Runs with PBEsol+D3(BJ) in GPAW 26.7.0 are used to find the pressure at which the change in volume per atom of Cd3Te2Se (P3m1) equals -2.9 % within 0.3 %. Calculations are available only at the following settings: 1.5, 3, 4.5 and 6 GPa.

The search begins at 4.5 GPa, with a result of -7.3 %. The value is below the target, but the direction is not yet known, so we try 6 GPa. This gives -9.2 %.

From the last two runs, a linear estimate gives about 1.0 GPa. The closest available setting, 1.5 GPa, yields -2.8 %. With this value inside the tolerance, no further runs are needed.